Calculations with LDA in VASP 6.6.1 are used to find a suitable strain along [001] under uniaxial stress for Y6ScInN8 (C2/m). The target is a transverse strain of -0.40 %. The tolerance is 0.05 %. Runs are possible only at the following settings: -2.4, -1.2, +1.2 and +2.4 %.

A first calculation is made at -1.2 %. It returns 0.29 %.
The current value is too high. It is known that a crystal that is stretched in one direction usually shrinks across it. The search therefore moves to +2.4 %, which gives -0.52 %.
The target lies between the results at -1.2 % and +2.4 %. The next run is at +1.2 %, between these two settings. It gives -0.27 %.
Between +1.2 % and +2.4 % there is no further setting to try. The target of -0.40 % falls between their two results, but both miss the tolerance. The best available setting is +2.4 %, which gives -0.52 %. A linear estimate puts the target at roughly +1.8 %.